The question is: what strain along [001] under uniaxial stress brings the band gap of K2MgHfO4 (C2/m) to 6.386 eV, to within 0.006 eV? The calculations use PBE0@PBE in GPAW 26.7.0. Before these calculations, the structures had been relaxed with PBEsol, which is a different method. Only the following settings can be used in a run: -2, -1, 0, +1 and +2 %.

Run 1 is at 0 % and gives 6.353 eV. The value is below the target. With only one run we cannot tell which way to move, so we try −2 %. The result is 6.285 eV. The linear estimate from the last two runs is about +1.0 %. At +1 %, the nearest available setting, the result is 6.382 eV. This result is within the tolerance, and the search ends after three runs.